**Looking through crystals of three elements for the required Young's modulus**

This search covers 13 crystals of three elements. The target is a Young's modulus of 114 GPa, with a tolerance of 10 GPa, and I calculate the candidates singly with PBEsol in the unnamed plane-wave code. Before choosing, I collected the volume per atom of each candidate from earlier calculations, as shown in the following table.

```
candidate          volume per atom (Å³)
Hg4SeS3 (P3m1)                     26.2
Y3InO6 (R3)                        13.9
CaPt6B2 (P6/mmm)                   16.1
NbIrRu2 (P4/mmm)                   14.4
Zr2W3N5 (P-6m2)                    10.8
TaWGe (I4mm)                       15.9
NbAlRh2 (P4/mmm)                   14.2
Zn2NiCu (Pmmm)                     11.9
NbMoN (P3m1)                       12.7
IrRuO4 (Cmmm)                      10.4
ScTaRu2 (Heusler)                  15.5
TiTa2Al9 (Fmmm)                    15.6
YInCu2 (Heusler)                   17.5
```

For crystals of three elements, the Young's modulus is mostly lower where the volume per atom is larger, according to earlier results. This guided my choice.

First I calculated Y3InO6, and the Young's modulus is 159 GPa.

The value is above the target. I therefore chose ScTaRu2, with its larger volume per atom of 15.5 Å³, and got 283 GPa.

Against the rule of thumb, ScTaRu2 took the result further from the target. The volume per atom is clearly not the only factor, and the search goes on. Since the result is too high, I moved to YInCu2, whose volume per atom is larger at 17.5 Å³. The result is 113 GPa.

I therefore ended the search here, since this is the crystal I set out to find.